Which of 9 crystals of space group R-3 has a minimum direct gap of 1.552 eV, within 0.050 eV? The minimum direct gap is calculated one candidate at a time with optPBE-vdW in VASP.

Earlier calculations give the volume per atom for each candidate. These values are listed below.

| candidate | volume per atom (Å³) |
|---|---|
| SiSbTe3 | 34.1 |
| Sr2ScBiO6 | 14.4 |
| SnI3 | 50.4 |
| SiI3 | 43.7 |
| MgGeO3 | 10.1 |
| Ba2ScBiO6 | 15.2 |
| ZnGeO3 | 10.4 |
| Ca2ScBiO6 | 13.7 |
| CdGeO3 | 11.9 |

Earlier results for crystals of space group R-3 show that those with a larger volume per atom mostly have a smaller minimum direct gap. This guides the choice.

A first calculation on SiSbTe3 gives 0.520 eV. Too low. Next is Ba2ScBiO6, whose volume per atom is smaller at 15.2 Å³. The result is 1.566 eV. This crystal is the one that was looked for.